At which share of Ti replaced by Hf does the lattice parameter a of Ti3VO8 (C222) equal 5.44 Å, within 0.01 Å? The question is answered by PET-OMat-S calculations in UPET 0.3.1. No settings other than 0, 33.3, 66.7 and 100 % are accessible to calculation.

A first calculation at 100 % gives a value of 5.59 Å. At the limit of the range the value obtained was higher than required. The search therefore moves inward to 33.3 %, for which the calculation gives 5.44 Å. As this is within the tolerance of the target value, no further runs were made. The search required two runs.